Aim: to find which of 11 films with (100) faces has an ionisation energy of 4.25 eV, within 0.20 eV. The ionisation energy is calculated with HSE06 in the unnamed code, one candidate at a time. No relaxation was performed at this stage. The structures had already been relaxed with PBE. The table below lists the band gap of each candidate, taken from earlier calculations.

```
candidate        crystal structure    film  band gap (eV)
Al2O3(100)                    Pbcn  14.2 Å          5.667
SrZrTiPbO6(100)                I-4  11.4 Å          3.869
NbAlO4(100)                   C2/m  17.5 Å          4.736
Sc3GaN4(100)                I4/mmm   4.5 Å          2.473
Y2Sc2InN5(100)                C2/m  14.4 Å          0.229
MgZn3Cd2O6(100)                 C2  15.2 Å          2.219
Pb6Te2SeS3(100)               C2/m  13.2 Å          1.457
SrCaSi(100)                   Pnma   8.1 Å          0.571
SrTiO3(100)                 I4/mcm   5.6 Å          4.661
Mg2SnO4(100)                  Pbam  10.4 Å          3.289
YSc4N5(100)                   C2/m  14.1 Å          1.195
```

Among films with (100) faces, earlier calculations indicate that a larger band gap usually goes with a higher ionisation energy, and the search is guided accordingly.

The search starts with Mg2SnO4(100), which gives 7.67 eV. The result exceeds the target. The next candidate therefore has a smaller band gap: Y2Sc2InN5(100) (0.229 eV), which gives 3.11 eV. Estimate (straight line through the last two results): band gap about 0.994 eV. Nearest remaining: YSc4N5(100) (1.195 eV). Result: 4.28 eV. This crystal meets the target of 4.25 eV, which concludes the search after three runs.